Among 12 crystals that contain aluminium, we look for one with an effective electron mass of 0.13 mₑ, to within 0.01 mₑ. Candidates are calculated one after another with PBE+D3 in CP2K 2026.2. Before these calculations, the structures were relaxed with PBE.

The following table lists the band gap of each candidate, known from earlier calculations.

\begin{tabular}{lrr}
\hline
candidate & structure & band gap (eV) \\
\hline
AlInO3 & Cc & 2.2 \\
Al3GaIn2As6 & Cm & 0.5 \\
AlInO3 & R-3c & 2.0 \\
AlGa4In3N8 & Pm & 0.6 \\
Al5As4P & R3m & 1.6 \\
Al3GaO6 & R3 & 4.5 \\
Al3Ga2InN6 & Cm & 2.0 \\
Al2Ga2InAs5 & Cm & 0.5 \\
Al2GaIn3N6 & Cm & 0.8 \\
AlGaIn2Se6 & Cm & 0.5 \\
Al6GaAs6N & Imm2 & 1.0 \\
AlBiO3 & R-3c & 2.3 \\
\hline
\end{tabular}

Among crystals that contain aluminium, a larger band gap has mostly gone with a larger effective electron mass in earlier results. The search uses this as a guide. The first candidate is Al3GaIn2As6. Its effective electron mass comes out at 0.04 mₑ. Too low. Next is a crystal with a larger band gap, namely Al5As4P (1.6 eV), which gives 0.39 mₑ. Linear estimate: band gap about 0.8 eV. Nearest remaining candidate: Al2GaIn3N6, 0.8 eV. Result: 0.13 mₑ. This is the crystal that was looked for. The search took three runs.